The search covers 10 crystals that contain germanium, with a target effective electron mass of 0.243 mₑ and a tolerance of 0.020 mₑ. The effective electron mass of one candidate at a time is calculated with r2SCAN+D3(BJ) in VASP. Structural relaxation preceded these calculations and was carried out with r2SCAN. The table lists the minimum direct gap of the candidates, as obtained in earlier calculations.

| candidate | structure | minimum direct gap (eV) |
|---|---|---|
| Ge4Se7S | C2 | 2.32 |
| CsRbGe2Br6 | Pm | 3.67 |
| CsKGe2Br6 | Pm | 3.57 |
| MgGeN2 | R3m | 0.66 |
| CsNaGe2Br6 | Pm | 3.45 |
| Mg2GeSnO6 | Cc | 2.86 |
| Mg2GeO4 | P-3m1 | 4.28 |
| Hg2Ge2N3Cl3 | R3 | 0.64 |
| Si2GeSnO8 | P3 | 3.66 |
| SiGeSn2O8 | Pmmm | 1.81 |

In earlier results for crystals that contain germanium, the effective electron mass is mostly larger when the minimum direct gap is larger. This relation is used to select the next candidate.

Candidate 1 is CsNaGe2Br6, and the result is 0.581 mₑ.

The value lies above the target, so Ge4Se7S, whose minimum direct gap is smaller at 2.32 eV, is calculated next. It gives 1.154 mₑ.

Against the rule of thumb, Ge4Se7S moved the result away from the target. The minimum direct gap is therefore not the only factor, and the search goes on. With the result too high, the search turns to a smaller minimum direct gap. MgGeN2, with 0.66 eV, gives 0.160 mₑ.

This is below the target, so the next candidate has a larger minimum direct gap: SiGeSn2O8, with a minimum direct gap of 1.81 eV. It gives 0.253 mₑ.

This lies inside the tolerance, which identifies this crystal as the one sought.